### The lattice parameter a of WS2 (R3m) as a function of share of S replaced by Se

At what share of S replaced by Se is the lattice parameter a of WS2 (R3m) equal to 3.166 Å, within 0.006 Å? We settle this with PET-OMat-S+D3(BJ) calculations in UPET. Only the settings 0, 25, 50, 75 and 100 % can actually be computed here.

At 0 %, the first result is 3.153 Å. We started at the edge of the range and landed too low. From here the search can only go one way, so we try 50 %. This gives 3.210 Å.

Between 0 % and 50 % lies the answer, so we go to 25 % next. The result is 3.181 Å. The results for the neighbouring settings 0 % and 25 % bracket 3.166 Å, but both fall outside the tolerance. The nearest is 0 %, at 3.153 Å. If we interpolate in a straight line, the target sits at about 12 %.